The target is a maximum zone-centre phonon frequency without LO shift of 645.30 cm⁻¹, with a tolerance of 10.00 cm⁻¹, among 11 crystals that contain sulfur. Each candidate is calculated separately with LDA in the unnamed code. For each candidate, the volume per atom from earlier calculations is as follows.

```
candidate   structure  volume per atom (Å³)
AgGaS2            R3m                 18.02
AlCuS2       P6_3/mmc                 17.76
GeS2            I-42d                 22.01
SnS2            Fd-3m                 22.41
BaSeS              Cc                 29.10
Hg6TeSe3S2       P3m1                 27.58
CaSeS              Cc                 22.24
Hg3TeS2        I4/mmm                 22.12
LiFeSeS          P3m1                 17.07
Zr2SN2       P6_3/mmc                 13.94
Mg2HgSeS2          Cm                 23.75
```

For crystals that contain sulfur, earlier results link a larger volume per atom to a lower maximum zone-centre phonon frequency without LO shift in most cases. This is used to pick the next candidate.

The search begins with Hg6TeSe3S2, which gives 260.16 cm⁻¹. The last result lies below the target. Going to a smaller volume per atom, the choice is LiFeSeS with 17.07 Å³, giving 458.87 cm⁻¹. Too low. The next candidate is Zr2SN2, whose volume per atom is smaller at 13.94 Å³, and it gives 642.37 cm⁻¹. That is within the tolerance, so this crystal is the one being looked for.